## Finding the thickness of a film with (001) faces that gives PtRu2 (Immm) a chosen mean nearest-neighbour distance

The mean nearest-neighbour distance of PtRu2 (Immm) should come to 2.6671 Å, within 0.0010 Å. The question is which thickness of a film with (001) faces achieves this. Runs with MACE-MPA-0 in MACE are used to find out. The search is limited to 4.1, 8.3, 12.4 and 16.5 Å. Runs cannot be made at any other setting.

The opening run uses 4.1 Å. It yields 2.5938 Å. Run one sat at the edge of the available settings. It came out too low. The remaining candidates all lie on one side. Next is 12.4 Å. Its value is 2.6638 Å. The last step closed part of the gap. Going further, to 16.5 Å, gives 2.6666 Å. That is close enough to 2.6671 Å. No further runs are needed.

Below is the full list of runs. The rows follow the order of the calculations.

| thickness (Å) | mean nearest-neighbour distance (Å) |
|---|---|
| 4.1 | 2.5938 |
| 12.4 | 2.6638 |
| 16.5 | 2.6666 |